### Exercise: the strain along [110] under uniaxial stress that gives PdSb2 (Pa-3) a chosen volume per atom

At what strain along [110] under uniaxial stress is the volume per atom of PdSb2 (Pa-3) equal to 22.40 Å³, within 0.01 Å³? We answer with PBEsol runs in VASP. Only the settings -3, -2, -1 and 0 % can be used for runs.

Start at 0 %: the result is 22.48 Å³. The value is too high. We know that stretching a crystal usually gives it more volume, so -2 % is the setting to try, and it yields 22.38 Å³. The results at -2 % and 0 % bracket the target. The next run is at -1 %, in between, and gives 22.43 Å³. Neither -2 % nor -1 % is within the tolerance, although 22.40 Å³ lies between their results. Of the two, -2 % is closer, with 22.38 Å³. Straight-line interpolation puts the target at about -1.6 %.